The question is which of 12 crystals that contain magnesium has a maximum zone-centre phonon frequency without LO shift of 556.8 cm⁻¹, to within 20.0 cm⁻¹. We answer it with PBEsol calculations in the unnamed plane-wave code, one candidate at a time. The following table gives the volume per atom of each candidate as obtained in earlier calculations.

| candidate | volume per atom (Å³) |
|---|---|
| MgCd3Te2Se2 (P3m1) | 30.8 |
| Mg2ZnCdS4 (P3m1) | 22.2 |
| Sr2CaMgCu4As4 (C2/m) | 19.7 |
| Mg2ZnGeO4 (P4mm) | 11.2 |
| MgCu4P2 (P4_2/mnm) | 13.3 |
| MgZrSeC (P3m1) | 21.5 |
| MgZn4S5 (I-4m2) | 19.8 |
| Mg3Sn (P6_3/mmc) | 22.1 |
| MgZnSnO3 (P3m1) | 14.2 |
| MgSn2Bi2 (R-3m) | 29.3 |
| Mg2SnO4 (Imma) | 11.6 |
| MgZn2Te3 (P3m1) | 29.6 |

In earlier results for crystals that contain magnesium, the maximum zone-centre phonon frequency without LO shift is mostly lower where the volume per atom is larger. This guides which candidate we examine next.

The first candidate, MgCu4P2, gives 369.8 cm⁻¹.

Being below the target, this points to a crystal with a smaller volume per atom, and Mg2ZnGeO4, at 11.2 Å³, yields 563.5 cm⁻¹.

The result identifies this crystal as the one sought.